Tuning the density of Al5As3P2 (R3m) through the biaxial strain in the (0001) plane

Here is our question. At which biaxial strain in the (0001) plane does the density of Al5As3P2 (R3m) reach 3.17 g/cm³, within 0.01 g/cm³? We answer it with PBE calculations in Quantum ESPRESSO 7.5. Keep in mind that only a few settings are available. They are -1, -0.5, 0, +0.5 and +1 %.

First we try +0.5 %. We obtain 3.10 g/cm³. The current value is too low. Here the physics helps, since stretching a crystal usually lowers its density. The next setting is therefore −0.5 %. It gives 3.14 g/cm³. Draw a straight line through the last two runs. It reaches the target at about −1.25 %. The nearest available setting is −1 %, which gives 3.17 g/cm³. The result is close enough to the target of 3.17 g/cm³. We can stop the search now.